We want the density of Li2BiSbO6 (R3) to come to 6.273 g/cm³, give or take 0.010 g/cm³, by changing the biaxial strain in the (0001) plane. Each run is a calculation with PET-OMAD-S in UPET 0.3.1. Only the following settings are available for runs: -1.6, -0.8, 0, +0.8 and +1.6 %.

The first run, at 0 %, gives 6.135 g/cm³. The value so far is too low. Since stretching a crystal usually lowers its density, the next setting should be -0.8 %. The run at -0.8 % gives 6.201 g/cm³. Drawing a straight line through the last two results, we expect the target near -1.67 %. We run at -1.6 %, the closest setting available, and obtain 6.277 g/cm³. The value falls within the tolerance, so no further runs are needed. In all, the search took three runs.